Which of 9 crystals that contain yttrium has a band gap of 3.9 eV, to within 0.2 eV? We calculate the band gap with SOGGA in VASP, one candidate at a time. Earlier calculations give the following values of mean nearest-neighbour distance for the candidates.

| candidate | mean nearest-neighbour distance (Å) |
|---|---|
| YAl3O6 (R3) | 1.9039 |
| Y3AlO6 (R3) | 2.0268 |
| YSc2InN4 (P4/mmm) | 2.3093 |
| YN (rock salt) | 2.4225 |
| LaYO3 (P-6m2) | 2.3172 |
| YAlO3 (R-3c) | 1.9528 |
| LaYV2O8 (I-4) | 1.8369 |
| Y2O3 (R-3c) | 2.2201 |
| YVO4 (I4_1/a) | 1.8255 |

Earlier results for crystals that contain yttrium show that those with a larger mean nearest-neighbour distance mostly have a smaller band gap. We use this to guide the choice.

The search opens with YSc2InN4. Its band gap is 0.4 eV. The value lies below the target. Moving to a smaller mean nearest-neighbour distance, we calculate YAl3O6, whose mean nearest-neighbour distance is 1.9039 Å, and get 4.9 eV. By a straight-line estimate, we want a mean nearest-neighbour distance of about 1.9940 Å. The remaining candidate closest to this is Y3AlO6, at 2.0268 Å, and it gives 4.5 eV. A linear estimate from the last two results points to a mean nearest-neighbour distance of about 2.2112 Å. Of those left, Y2O3 is nearest at 2.2201 Å. It gives 4.3 eV. The search stops here without finding the crystal. The rule we followed, together with what we have computed, points to a mean nearest-neighbour distance between 2.2201 Å and 2.3093 Å, but no candidate left to try has a value there. Of the crystals examined, Y2O3 came nearest, with 4.3 eV.